The task: find one of 12 crystals of space group P4_2/mnm whose formation energy is -1.46 eV/atom, within 0.05 eV/atom. We calculate candidates one by one with PBEsol in VASP 6.6.1.

Earlier calculations give the volume per atom of each candidate. The table lists them.

```
candidate	volume per atom (Å³)
K2Zn6O7	13.0
WSe2	20.9
LuPt4P2	15.8
WS2	18.0
V2MoS6	17.2
ZnO	12.4
MnO2	9.0
LuPd4P2	15.4
HfNi4P2	11.8
V2MoSe6	20.1
Na3AgO3	14.4
V2MoO6	10.0
```

The choice follows a trend from earlier results for crystals of space group P4_2/mnm: a larger volume per atom mostly comes with a higher formation energy.

WSe2 goes first. It gives -0.10 eV/atom. We need a lower value, so we move to a smaller volume per atom. K2Zn6O7 has 13.0 Å³ and gives -1.46 eV/atom. That matches the target of -1.46 eV/atom, and we stop here after two runs.